We determine the biaxial strain in the (100) plane at which the volume per atom of BiSbAs2O10 (P-1) reaches 14.98 Å³, within 0.04 Å³, using PBE calculations in VASP. Calculations are available only at -2, -1, 0, +1 and +2 %.

A first run at 0 % returns 14.84 Å³. It is known that stretching a crystal usually gives it more volume. As the result was too low, the search moved to +2 % and obtained 15.29 Å³. From the last two runs, a linear estimate puts the target at about +0.6 %. The closest available setting is +1 %, which gives 15.06 Å³. Between 0 % and +1 %, two adjacent settings, the result passes through 14.98 Å³ without either run falling within the tolerance. The search thus ends without a match. The nearest result, 15.06 Å³, belongs to +1 %, and interpolation places the target at about +0.6 %.